The task is to find the biaxial strain in the (11-20) plane at which NaNbO3 (R3m) has a mean nearest-neighbour distance of 2.025 Å, to within 0.001 Å. The calculations use PET-OMat-S in UPET 0.3.1. Only the following settings are available for runs: 0, +1.2, +2.4 and +3.6 %.

A first calculation at +3.6 % yields 2.013 Å. An initial calculation at the limit of the range gave a value below the target. Only settings in one direction are therefore left, and +2.4 % follows with 2.018 Å. The linear estimate from the last two runs is about +0.7 %. The nearest setting we can use is +1.2 %, and it yields 2.025 Å. The value falls within the tolerance, so no further runs are needed. In all, the search took three runs.

It helps to see all the runs together. The table gives them in the order in which they were done.

| strain (%) | mean nearest-neighbour distance (Å) |
|---|---|
| 3.6 | 2.013 |
| 2.4 | 2.018 |
| 1.2 | 2.025 |